## Pressure needed for a given longitudinal speed of sound of BaSe (rock salt)

Which pressure gives BaSe (rock salt) a longitudinal speed of sound of 3.743 km/s, within 0.020 km/s? Runs with PBEsol in Quantum ESPRESSO are used to find it. Runs are available only at 0, 1, 2 and 4 GPa.

Run one is at 2 GPa and gives 3.929 km/s.
The value exceeds the target. With only one run the direction is unclear. At 0 GPa, the second run gives 3.737 km/s.
The search finished after two runs. The last result is within the tolerance.